**Searching among crystals that contain tin for a given effective electron mass**

The task is to find, among 10 crystals that contain tin, a crystal whose effective electron mass is 0.732 mₑ to within 0.020 mₑ. Each candidate is calculated in turn with MS2, using VASP. All calculations start from structures that were relaxed with PBEsol in a previous step. Before starting, we gather the minimum direct gap of each candidate from earlier calculations in the following table.

```
candidate          minimum direct gap (eV)
SnSiO4 (P6_3mc)                        3.4
BaSn2PbO6 (Pmm2)                       2.2
Sn3N4 (P6_3/m)                         0.3
GeSn3O8 (C2/m)                         1.3
HfSi2SnO8 (I-4m2)                      3.3
SnSiO4 (C2)                            3.4
SnSiO4 (P2)                            3.1
SnO2 (P3_121)                          2.0
Si3SnO8 (C2)                           3.9
ZrTiSn2O6 (I4mm)                       2.3
```

The choice of candidates is guided by earlier results for crystals that contain tin, in which a larger minimum direct gap mostly comes with a larger effective electron mass.

We start with SnSiO4 (P6_3mc), whose effective electron mass comes out as 0.484 mₑ. Too low. A crystal with a larger minimum direct gap should bring us closer, so we try Si3SnO8 with 3.9 eV, which gives 0.725 mₑ. This matches the target of 0.732 mₑ, so the search stops after two runs.